The aim was to find the share of Ga replaced by In at which the maximum zone-centre vibration frequency of AlGa3P4 (Amm2) reached 378.7 cm⁻¹, within 2.0 cm⁻¹. This was determined by calculations with PBE in the unnamed code. No settings other than 0, 33.3, 66.7 and 100 % could be used for the runs.

The initial setting was 66.7 %, for which 398.9 cm⁻¹ was obtained.

Being too high, the result called for a second run, since one run alone did not indicate the direction. At 100 %, the value was 379.2 cm⁻¹. As this was within the tolerance, the search stopped at that point.